Which of 8 crystals of space group P-6m2 has a degree of spin polarisation near the Fermi level of 60 %, within 1 %? We calculate the degree of spin polarisation near the Fermi level one candidate at a time with WC in Quantum ESPRESSO. We used structures previously relaxed at the PBEsol level.

For all candidates, the mean atomic mass is known in advance:

```
candidate,mean atomic mass (u)
InCo4Bi,93
Co3Si2,47
Co2NiCu,60
Ca3VAs2C,48
Cs2TiPCl,76
Co2NiRu,69
FeCo2Ni,58
Co2NiIr,92
```

Earlier results for crystals of space group P-6m2 show that those with a higher mean atomic mass mostly have a higher degree of spin polarisation near the Fermi level, which guides our choice among them.

We start with Co3Si2, which gives 29 %.

The value is too low, and Cs2TiPCl, having a higher mean atomic mass of 76 u, is therefore examined. It gives 83 %.

A straight line through the last two results puts the target at a mean atomic mass of about 64 u. The closest remaining candidate is Co2NiCu (60 u), which gives 64 %.

Drawing a straight line through the latest two results gives a mean atomic mass of about 57 u. We calculate FeCo2Ni (58 u) and obtain 60 %.

This is the crystal we were after, which completes the search.